### Nb3CN2 (C2/m): adjusting strain along [001] under uniaxial stress to reach a chosen volume per atom

We want to find the strain along [001] under uniaxial stress at which the volume per atom of Nb3CN2 (C2/m) reaches 11.04 Å³, within 0.01 Å³. To answer this, we run calculations with PBE in the unnamed plane-wave code. Our runs are limited to the settings 0, +1.2, +2.4 and +3.6 %.

The first run, at 0 %, gives 10.99 Å³. The current value is too low, and stretching a crystal usually gives it more volume. The next setting is therefore +1.2 %. It returns 11.05 Å³. This result, 11.05 Å³ at +1.2 %, lies close enough to 11.04 Å³, and we stop after two runs. By interpolation between the runs, the value of exactly 11.04 Å³ corresponds to about +1.00 %.